### Finding among crystals of space group P4/mmm that contain chlorine a crystal with a target shear modulus

The exercise asked which of 10 crystals of space group P4/mmm that contain chlorine had a shear modulus of 18.36 GPa, within 0.80 GPa. The shear modulus was calculated with PBEsol in VASP, one candidate at a time. From earlier calculations, the mean nearest-neighbour distance was available for all candidates, as shown here.

```
candidate   mean nearest-neighbour distance (Å)
RbKCl2                                     3.21
Li2HCl                                     2.35
Na2HCl                                     2.68
BaSrCl4                                    3.04
Cs2AgAsCl6                                 2.71
NaLiCl2                                    2.69
CsNaCl2                                    3.24
Cs2ClF                                     3.28
K2HCl                                      3.03
MgZr2As3Cl                                 2.63
```

Earlier data on crystals of space group P4/mmm that contain chlorine showed a larger mean nearest-neighbour distance mostly paired with a lower shear modulus. The next candidate was chosen with this in mind.

1. Starting with BaSrCl4, we found a shear modulus of 13.48 GPa.
2. The last value fell short of the target, so K2HCl, with its smaller mean nearest-neighbour distance of 3.03 Å, was calculated next, giving 10.24 GPa.
3. For K2HCl, the result went the wrong way despite the rule of thumb. Clearly mean nearest-neighbour distance was not all that mattered, and the search continued. Since the value was below the target, the search moved to a smaller mean nearest-neighbour distance with Cs2AgAsCl6, at 2.71 Å, which gave 15.00 GPa.
4. Since the value was below the target, the search moved to a smaller mean nearest-neighbour distance with MgZr2As3Cl, at 2.63 Å, which gave 44.37 GPa.
5. According to a straight line through the two latest points, the target corresponded to a mean nearest-neighbour distance near 2.70 Å. We chose NaLiCl2, whose mean nearest-neighbour distance of 2.69 Å came closest, and obtained 18.37 GPa.

The result was within the tolerance of the target, which identified this crystal as the one sought.